We now use VASP and PBEsol to find out at what pressure the mean nearest-neighbour distance of CsPbI3 (cubic perovskite) comes to 3.3335 Å, allowing a tolerance of 0.0090 Å. Each calculation has to use one of the settings listed here: 0, 1, 2 and 4 GPa.

We begin at 0 GPa, which gives 3.3902 Å. At the moment the value is too high. It helps to recall that pressure usually brings the atoms closer together. Following this, we choose 2 GPa, and the result is 3.2873 Å. Fitting a straight line to the last two runs puts the target at about 1.1 GPa. Running at the nearest available setting, 1 GPa, we obtain 3.3328 Å. That falls within the tolerance, and the search is complete.